## Finding the strain along [0001] under uniaxial stress that gives Hg (P6/mmm) a chosen transverse strain

The question is which strain along [0001] under uniaxial stress brings the transverse strain of Hg (P6/mmm) to -0.29 %, within 0.03 %. Runs with r2SCAN in VASP are used to find it. Runs could be carried out at -1.6, -0.8, +0.8 and +1.6 % and at no other setting.

The first run, at +1.6 %, gives -0.34 %. The last result was too low. The correction follows from the fact that a crystal that is stretched in one direction usually shrinks across it. The next run was made at +0.8 %. This gave -0.19 %. No available setting gives a result within the tolerance. The target of -0.29 % is bracketed by the neighbouring settings +0.8 % and +1.6 %. Of these, +1.6 % comes closest, with -0.34 %. A straight line through the two results meets the target at roughly +1.33 %.